The task was to find the share of Sn replaced by Nb that brought the net spin moment per atom of VSn3O8 (Immm) to 0.086 μB, within 0.010 μB. Each run was an LAK calculation done in VASP 6.6.1. Before these calculations, the crystal structures had been relaxed with r2SCAN. We could only run calculations at 0, 33.3, 66.7 and 100 %, so we limited the search to these settings.

Our first run was at 100 %. It gave 0.334 μB. We had started at one end of the range, and the result there was already too high. Because no setting lay further out on that side, the search could only continue in the other direction. The next run used 33.3 % and returned 0.167 μB. From the last two points, a straight line gave about 1 % for the target. The nearest available setting was 0 %. It gave 0.083 μB. This met the target of 0.086 μB within the tolerance, so we stopped.